**Biaxial strain in the (001) plane and the minimum direct gap of Ga2AsCl (Pmn2_1)**

The aim of this series of runs is to find the biaxial strain in the (001) plane at which the minimum direct gap of Ga2AsCl (Pmn2_1) reaches 0.74 eV, within 0.03 eV. Each run is a WC calculation in GPAW. The calculations start from crystal structures that had previously been relaxed with PBEsol. Runs can be carried out at -2, -1, 0, +1 and +2 % and at no other settings.

The initial run is made at -2 % and gives 1.25 eV.

The search began at one end of the settings, where the result turned out too high. Only one direction was left open after that, and the following run, at 0 %, gave 0.98 eV.

From a straight line through the previous two points, the target should lie at about +1.8 %. The run at +2 %, the closest setting available, returns 0.73 eV.

As this lies within the tolerance of the target, the search ended at this point.

All of the runs discussed so far are collected in the following table, in the order in which they were made.

```
strain (%)  minimum direct gap (eV)
-2                             1.25
0                              0.98
2                              0.73
```